Which of 12 crystals that contain chromium has a maximum atomic spin moment of 2.01 μB, within 0.06 μB? To find out, I calculated the maximum atomic spin moment with LDA in the unnamed plane-wave code for one candidate after another. From earlier calculations I already have the volume per atom of every candidate. They are listed here:

| candidate | volume per atom (Å³) |
|---|---|
| CrPd3 (Cu3Au type) | 13.64 |
| CrAuO2 (C2/m) | 11.13 |
| CrFe3Ge8 (C222) | 13.54 |
| Cr2S3 (R-3) | 14.83 |
| Mn2CrGaN (P4_2/mmc) | 10.20 |
| Mn2CrGaN (Pmm2) | 10.21 |
| CrPdPt2 (P4/mmm) | 13.92 |
| Cr2CuSe4 (spinel) | 18.36 |
| CrPdO2 (C2/m) | 10.34 |
| Cr2Pd5Pt (I4/mmm) | 13.71 |
| Cr2Te3 (R-3) | 21.88 |
| LiCrO2 (C2/m) | 8.06 |

In my earlier results for crystals that contain chromium, those with a larger volume per atom mostly also have a larger maximum atomic spin moment. I used this to guide the choice, but only within crystals that contain chromium. The search began with Mn2CrGaN (Pmm2), which gave a maximum atomic spin moment of 0.96 μB. The value lies below the target, so I went on to Cr2CuSe4, whose volume per atom is larger (18.36 Å³). It gave 2.48 μB. The last two results place the target at a volume per atom of about 15.84 Å³ on a straight line. Nearest among the remaining crystals is Cr2S3 (14.83 Å³), which gave 2.04 μB. The value is close enough to 2.01 μB, so this crystal is the one I wanted, found after three runs.